## A target maximum zone-centre phonon frequency without LO shift among crystals of space group P-4m2

The task is to find, among 12 crystals of space group P-4m2, one whose maximum zone-centre phonon frequency without LO shift is 681.7 cm⁻¹, within 20.0 cm⁻¹. Candidates are calculated one after another with PET-OMat-S in UPET 0.3.1. For each candidate, the volume per atom from earlier calculations is listed here.

```
candidate   volume per atom (Å³)
Ni3Ag3Sn2                  15.85
Pb2TeS                     42.15
Li2CrTe2                   26.61
TiV3Cr8                    12.76
Fe2Co3Ni3                  10.99
AlFeCo3Pd3                 13.07
TiAl2GaSb4                 30.67
Ni2SbBr                    20.76
KLiZrN2                    17.88
NiPd2PtSi2                 14.96
Ca2TiMnBi4                 27.86
Hf2TiVO8                   10.63
```

For crystals of space group P-4m2, earlier results show that the maximum zone-centre phonon frequency without LO shift is mostly lower where the volume per atom is larger. We let this guide the search. For KLiZrN2, the first crystal calculated, the maximum zone-centre phonon frequency without LO shift is 574.9 cm⁻¹. That's too low, so next is a crystal with a smaller volume per atom: Fe2Co3Ni3, at 10.99 Å³. It gives 274.7 cm⁻¹. This step, to Fe2Co3Ni3, went against the expected trend and away from the target. So the volume per atom is only part of the picture, and the search continues. Because the result is too low, Hf2TiVO8 is calculated next. Its volume per atom of 10.63 Å³ is smaller, and it yields 678.1 cm⁻¹. The result is close enough to 681.7 cm⁻¹, so we have found the crystal we were after.